Searching crystals that contain gold for a target minimum direct gap

One candidate at a time, PBE calculations in GPAW give the minimum direct gap of 13 crystals that contain gold, with the aim of reaching 0.803 eV within 0.060 eV. Before these calculations, the structures were relaxed with r2SCAN.

The candidates are listed below together with their known mean atomic masses.

```
candidate   structure  mean atomic mass (u)
Cs3AuS       P6_3/mmc                125.55
NaAu3S2          C2/m                113.00
Au2O3            Fdd2                 88.39
AuTeI          P2_1/c                150.49
K3AuO           Pm-3m                 66.05
Cs3AuTe      P6_3/mmc                144.66
CsLiAu2Cl6      I-4m2                 74.65
Li3AuO          Pm-3m                 46.76
Rb3AuO          Pm-3m                 93.87
Cs3AuSe      P6_3/mmc                134.93
Cs4Au6S5         P31m                124.92
Au3AsS3           R3m                108.86
CsAuSe           Cmcm                136.28
```

Earlier results for crystals that contain gold show that those with a higher mean atomic mass mostly have a larger minimum direct gap. This guides the choice of the next candidate.

1. K3AuO is calculated first. Its minimum direct gap is 0.591 eV.
2. This is too low, so a crystal with a higher mean atomic mass is next: CsLiAu2Cl6, whose mean atomic mass is 74.65 u. It gives 0.550 eV.
3. The rule of thumb does not hold for CsLiAu2Cl6, whose result moved away from the target. Other factors besides the mean atomic mass play a part, and the search goes on. With the value too low, a candidate with a higher mean atomic mass follows. Rb3AuO, whose mean atomic mass is 93.87 u, gives 0.249 eV.
4. With Rb3AuO, the result moved in the wrong direction, so the mean atomic mass does not fully determine the outcome. The search continues from here. With the value too low, a candidate with a higher mean atomic mass follows. Cs4Au6S5, whose mean atomic mass is 124.92 u, gives 2.351 eV.
5. A straight line through the last two results puts the target at a mean atomic mass of about 102.05 u. Of the candidates left, Au3AsS3 comes nearest (108.86 u), and it gives 0.771 eV.

This result, 0.771 eV for Au3AsS3, lies within the tolerance, and the search ends after five runs.